Calculations with PBE+D3(BJ) in VASP 6.6.1 are used to find the biaxial strain in the (0001) plane at which the effective hole mass of GaIn3Se3S (P3m1) is 0.168 mₑ, within 0.005 mₑ. The available runs are restricted to -1.5, -0.75, 0 and +0.75 %, and no intermediate settings can be computed.

A first calculation at -1.5 % gives 0.232 mₑ. The search began at an extreme of the available settings. The value obtained there was too high, which leaves only settings on one side. Of these, 0 % is taken next and gives 0.170 mₑ. With this result inside the tolerance, the search ends.